## Finding a wanted Young's modulus among crystals with the half-Heusler structure

In this section I look among 13 crystals with the half-Heusler structure for one whose Young's modulus is 28 GPa, to within 7 GPa. Each candidate was calculated in turn with MACE-MPA-0, using MACE.

From earlier calculations, the volume per atom of each candidate is already known. I list these values in the following table.

```
candidate  volume per atom (Å³)
ZrCoP                    15.355
IrMoSi                   16.802
LiInSn                   25.849
CoMoSi                   14.324
MgAlAu                   20.237
TiFeTe                   16.348
HfNiSi                   15.979
TaNiSi                   14.910
DyPtBi                   25.299
RuWSi                    16.710
LiInSi                   20.385
ScNiP                    15.020
ErAlAu                   23.810
```

To choose among the candidates, I rely on a trend seen in earlier results for crystals with the half-Heusler structure: where the volume per atom is larger, the Young's modulus is mostly lower.

A first calculation, for IrMoSi, gives 217 GPa. Since the value exceeds the target, the next candidate should have a larger volume per atom. I chose LiInSn (25.849 Å³) and obtained 25 GPa. That matches the target of 28 GPa, and the search among the crystals is complete.